Here the search is over 8 crystals that contain germanium for an effective electron mass of 0.218 mₑ, allowing 0.020 mₑ. The calculations are done one at a time with r2SCAN in the unnamed code. Before these calculations, the structures had been relaxed with a different method, rVV10. For each candidate we already have the minimum direct gap from earlier calculations:

```
candidate	structure	minimum direct gap (eV)
Y2Ge2Te5	P-3m1	1.03
GeBi2Sb2Te7	P-3m1	0.48
GeSnTeSe	R3m	0.62
ZnGeO2	P4/nmm	2.41
HfGe3Sn2O9	P4mm	2.46
GeSnSb4S8	R-3m	0.53
GeS	Pnma	1.55
GeBiSb3Te7	P3m1	0.39
```

To choose the next candidate, it helps that for crystals that contain germanium a larger minimum direct gap has mostly gone with a larger effective electron mass in earlier results.

Starting with Y2Ge2Te5, the calculated effective electron mass is 0.701 mₑ.

The value is above the target. A crystal with a smaller minimum direct gap is needed, so I took GeBiSb3Te7 (minimum direct gap of 0.39 eV), and it gives 0.139 mₑ.

The linear estimate from the last two results is a minimum direct gap of roughly 0.48 eV. GeBi2Sb2Te7, with 0.48 eV, is the closest of those left, and its result is 0.136 mₑ.

The result for GeBi2Sb2Te7 moved away from the target, against the rule of thumb, so the minimum direct gap is not the only thing that matters here. Since the result is too low, I moved to a crystal with a larger minimum direct gap, namely GeSnTeSe (0.62 eV), which gives 0.223 mₑ.

That is within tolerance, so this crystal is the answer to the search.